This entry records a search for the pressure at which TiN (rock salt) has a density of 5.46 g/cm³, to within 0.01 g/cm³. All runs use PBE in CP2K 2026.2. It should be recorded that runs were possible at 0, 3, 6 and 12 GPa and at no other settings.

The initial run at 0 GPa returned 5.34 g/cm³. It is known that pressure raises the density. As the present value is too low, the search moved to 3 GPa, which gave 5.40 g/cm³. A straight line through the last two runs reaches the target at about 6.0 GPa. The nearest available setting, 6 GPa, gave 5.46 g/cm³. This result falls within the accepted tolerance around the target of 5.46 g/cm³. No further setting was tested.